The objective was a strain normal to the plane of -0.6 % (tolerance 0.1 %) for GaAlP2 (P3m1), adjusted through the biaxial strain in the (11-20) plane. Runs were done in VASP 6.6.1 with PBE. The calculations could be set up at -2.4, -1.2, +1.2 and +2.4 % and at no other settings.

At -2.4 %, the initial run yielded 1.6 %. It was known that a crystal that is stretched in a plane usually gets thinner across it. As the current value was too high, the search moved to +1.2 %, which gave -0.6 %. This satisfied the target value, -0.6 %, within the tolerance. The search was stopped after two runs.